### Finding the share of Cd replaced by Hg that gives CdCN2 (R-3m) the required lattice parameter a

To find the share of Cd replaced by Hg that gives CdCN2 (R-3m) a lattice parameter a of 6.2518 Å (within 0.0100 Å), we ran a series of PET-OMat-S calculations in UPET. Keep in mind that the calculations are available at 0, 33.3, 66.7 and 100 % and at no other settings.

At 33.3 %, the result is 6.3247 Å. Too high. One run is not enough to know which way to go, so the next run is at 0 %. It gives 6.2465 Å. This falls inside the tolerance, so no further runs are needed. In total the search took two runs. An interpolation between the runs places an exact 6.2518 Å at about 2.3 %.